The thickness of a hydrogen-capped film with (110) faces at which the band gap of SnC (zinc blende) reaches 1.74 eV, within 0.03 eV, is sought here by calculations with LDA in GPAW. The geometries used here had been obtained beforehand by relaxation with r2SCAN. The settings considered here are restricted to 5.4, 7.2, 9 and 10.8 Å.

Starting at 10.8 Å, the calculation gives 1.63 eV.

The first calculation used the setting at one end of the range and gave a value below the target. The search was accordingly restricted to the remaining side, where 7.2 Å yielded 2.11 eV.

Since the target is bracketed by the runs at 7.2 Å and 10.8 Å, an intermediate setting, 9 Å, is chosen. It yields 1.75 eV.

This lies within the tolerance, and the search was concluded after three runs.